### TiO2 (C2/m): setting the lattice parameter a by changing the pressure

This search looks for the pressure at which the lattice parameter a of TiO2 (C2/m) comes to 12.225 Å, within 0.009 Å. Each run uses PBE in VASP. Only the values 0, 2, 4 and 6 GPa can be sampled in the calculations.

At 6 GPa, the first run gives 12.159 Å. The value so far is too low. We know that pressure usually shortens the lattice parameters. The next run therefore used 4 GPa. It gave 12.201 Å. A linear estimate from the last two runs puts the target near 2.9 GPa. The closest setting is 2 GPa. It gives 12.244 Å. The results for 2 GPa and 4 GPa lie on either side of the target of 12.225 Å. These settings are neighbours. Neither is within the tolerance, so no setting fits. The nearest result is 12.244 Å, from 2 GPa. Between the two, a straight line reaches the target at about 2.9 GPa.